The goal is a transverse speed of sound of 1.36 km/s, within 0.08 km/s, and the candidates are 13 crystals of three elements. Calculations with r2SCAN in the unnamed code are done for one candidate at a time. For each candidate, the volume per atom has been calculated before. These values are collected in the table below.

| candidate | volume per atom (Å³) |
|---|---|
| TiNbAl2 (P4/mmm) | 16.40 |
| TaNbC2 (P-4m2) | 14.02 |
| GaInAs2 (P-4m2) | 25.53 |
| Cu2AgRh (P3m1) | 13.63 |
| AlRu2Si (P4/mmm) | 12.71 |
| TaNbMo2 (Cmm2) | 16.71 |
| Al4As3P (Amm2) | 22.27 |
| Ga6PN5 (P31m) | 12.61 |
| Cu2GeTe3 (Imm2) | 26.81 |
| ScIn3N4 (P3m1) | 15.27 |
| TiNbB (P3m1) | 14.49 |
| Sr2Ti2O5 (P4/mmm) | 13.02 |
| Hg6Se5S (R3) | 28.95 |

For crystals of three elements, earlier results indicate that the transverse speed of sound is mostly lower where the volume per atom is larger. The choice of candidates follows this trend. First, Al4As3P is calculated, giving 3.71 km/s. This is too high, so the next candidate has a larger volume per atom: Hg6Se5S, whose volume per atom is 28.95 Å³. It gives 1.31 km/s. The result lies within the tolerance, which makes this the crystal the search set out to find.